## Screening of crystals that contain tin by density of states near the Fermi level

One candidate at a time, r2SCAN calculations in the unnamed plane-wave code are used to find which of 9 crystals that contain tin reaches a density of states near the Fermi level of 0.432 states/eV per atom, to within 0.020 states/eV per atom. The calculations used structures previously relaxed with PBE+D3(BJ). Already available for all candidates is the mean atomic mass:

| candidate | structure | mean atomic mass (u) |
|---|---|---|
| VSnS4 | P2/m | 49.6 |
| VSnSe4 | P3m1 | 80.9 |
| TiSnPbC | Pmm2 | 96.4 |
| NbVSnS6 | Cm | 50.5 |
| Sn2TeSe2S | P3m1 | 92.5 |
| Sn3TeSe4S | P3m1 | 92.4 |
| TiSnS4 | P2/m | 49.1 |
| TaSnSe4 | P2/m | 102.6 |
| VSnTe4 | P3m1 | 113.3 |

Previous results show that, for crystals that contain tin, the mean atomic masses and densities of states near the Fermi level mostly rise together: a higher mean atomic mass goes with a higher density of states near the Fermi level. The choice was made accordingly.

First run, VSnTe4: density of states near the Fermi level 0.650 states/eV per atom.

The value exceeds the target. A lower mean atomic mass is chosen, that of VSnSe4 (80.9 u), giving 0.423 states/eV per atom.

This result meets the target of 0.432 states/eV per atom, so the crystal sought has been found, after two runs.